The strain along [001] under uniaxial stress at which the uniaxial stress of AgCl (rock salt) reaches -0.39 GPa within 0.04 GPa is sought. It is determined by PBE calculations with VASP. Runs are restricted to -1.6, -0.8, +0.8 and +1.6 %, and no other settings can be used.

The calculation at +0.8 % yields 0.17 GPa. It is known that more stretching needs more tensile stress. With the current value too high, -1.6 % was therefore chosen next, and -0.38 GPa was obtained. Since the target is reached within the tolerance, the search is complete.